At what biaxial strain in the (0001) plane does SiO2 (P3_121) reach a density of 2.49 g/cm³, within 0.01 g/cm³? I addressed this with a series of PET-OMAD-S calculations in UPET. Calculations can be carried out only at the following settings: 0, +1.2, +2.4 and +3.6 %.

The initial calculation at 0 % resulted in 2.58 g/cm³. The value obtained so far was too high. Since stretching a crystal usually lowers its density, I chose +2.4 % as the next setting, which gave 2.47 g/cm³. I next ran at +1.2 %, between 0 % and +2.4 %, whose results bracket the target. This gave 2.53 g/cm³. Neither +1.2 % nor +2.4 % brought the result within the tolerance, although these adjacent settings bracket the target of 2.49 g/cm³. The best of the two is +2.4 %, at 2.47 g/cm³. By linear interpolation, the target would be met at approximately +2.0 %.